The question addressed here is which biaxial strain in the (001) plane gives BN (zinc blende) a volume per atom of 6.142 Å³, with a tolerance of 0.020 Å³. The answer is obtained from PBEsol calculations in ABINIT. Runs can be carried out at -1.5, 0, +1.5 and +3 % only.

Starting at 0 %, the value obtained is 5.869 Å³. At this stage the result is too low. It is known that stretching a crystal usually gives it more volume. The search therefore moves to +3 %, where the calculated value is 6.139 Å³. This value agrees with the target of 6.142 Å³ within the tolerance, so no further run is required.